### Selecting among crystals of space group C2/m by their effective hole mass

Our target is an effective hole mass of 0.458 mₑ, within 0.070 mₑ, among 11 crystals of space group C2/m. Candidates are calculated one at a time with PBEsol in VASP.

Each candidate's minimum direct gap is already available from earlier calculations, and we list these values here.

| candidate | minimum direct gap (eV) |
|---|---|
| AgAsO2 | 2.139 |
| VPO5 | 1.971 |
| Hf2Ti3O10 | 1.598 |
| Sc3AlGa2N6 | 1.192 |
| Bi4NClO4 | 0.588 |
| Al3Cu2AgO6 | 2.177 |
| TiGe3O8 | 1.903 |
| Mg3Zn2Se5 | 0.531 |
| Y2ScGaN4 | 1.271 |
| InBiO3 | 1.908 |
| Li2CdGeO4 | 2.159 |

Among crystals of space group C2/m, a larger minimum direct gap has mostly gone together with a larger effective hole mass in earlier results. This trend guides which candidate we try next. We begin with TiGe3O8, whose effective hole mass comes out at 1.437 mₑ. This is too high, so we turn to a crystal with a smaller minimum direct gap: Y2ScGaN4, whose minimum direct gap is 1.271 eV. It gives 0.477 mₑ. This is within the tolerance of the target value, so this crystal is the one we were looking for, found after two runs.